At what strain along [111] under uniaxial stress does the band gap of GaAs (zinc blende) reach 0.52 eV, within 0.02 eV? We answer this with MS2 calculations in GPAW. Pick from 0, +1.2, +2.4 and +3.6 %. Those are the only settings we can run.

The first try is at 0 %, and it gives 0.85 eV. Since the first setting was at the end of the list and gave a value that is too high, the remaining settings all lie on one side. We take +1.2 %. The result is 0.75 eV.

A straight line through the last two points meets the target at roughly +4.0 %. So we try +3.6 % next. The result is 0.52 eV. Good, that is within the tolerance. No more runs are needed.